Calculations with r2SCAN, run in VASP, are used here to find which of 13 crystals that contain silver has a density of 4.8 g/cm³, within a tolerance of 0.2 g/cm³, testing one candidate at a time. The mean atomic mass needs no new calculation, since it is known for every candidate. Here it is.

<table>
<tr><th>candidate</th><th>structure</th><th>mean atomic mass (u)</th></tr>
<tr><td>ScAgO2</td><td>R-3m</td><td>46.21</td></tr>
<tr><td>GaCd2AgS4</td><td>Pmn2_1</td><td>66.33</td></tr>
<tr><td>Sr2AgPt</td><td>R3m</td><td>119.55</td></tr>
<tr><td>Ag6AsPS8</td><td>Pm</td><td>63.10</td></tr>
<tr><td>Li2AgBi</td><td>Heusler</td><td>82.68</td></tr>
<tr><td>In3Ag3Bi2</td><td>Pm</td><td>135.75</td></tr>
<tr><td>Ca3Ag3SbP2</td><td>P-6</td><td>69.73</td></tr>
<tr><td>LaAg2</td><td>Imma</td><td>118.22</td></tr>
<tr><td>Ag6AsPS6</td><td>R3</td><td>67.53</td></tr>
<tr><td>Ag2HgSiTeSe2O</td><td>Cm</td><td>93.24</td></tr>
<tr><td>InNi2Ag</td><td>Heusler</td><td>85.02</td></tr>
<tr><td>InAg4Bi</td><td>P-6m2</td><td>125.88</td></tr>
<tr><td>InAgBi</td><td>Imm2</td><td>143.89</td></tr>
</table>

Among crystals that contain silver, a higher mean atomic mass has mostly gone together with a higher density in earlier results, and the search makes use of this.

Starting with InAg4Bi, we find a density of 9.9 g/cm³. Too high, so we move to a lower mean atomic mass. The choice is Ag6AsPS8, whose mean atomic mass is 63.10 u, and its result is 4.8 g/cm³. This is close enough to the target of 4.8 g/cm³, so this crystal is the one the search was looking for, found after two runs.